# Finding the biaxial strain in the (0001) plane at which Ga3InSe3S (P3m1) reaches a set mean nearest-neighbour distance

I want the biaxial strain in the (0001) plane that brings the mean nearest-neighbour distance of Ga3InSe3S (P3m1) to 2.484 Å, within 0.002 Å, and I find it through PET-OMat-S+D3(BJ) calculations in UPET 0.3.1. The available settings are -2, -1, 0, +1 and +2 %. I cannot run the calculation at any other value.

My first run is at 0 % and gives 2.494 Å. So far the result has been too high. Stretching a crystal usually moves its atoms apart, which is why I chose -1 % for the next run. The result was 2.485 Å. That is within the tolerance, so the search stops here.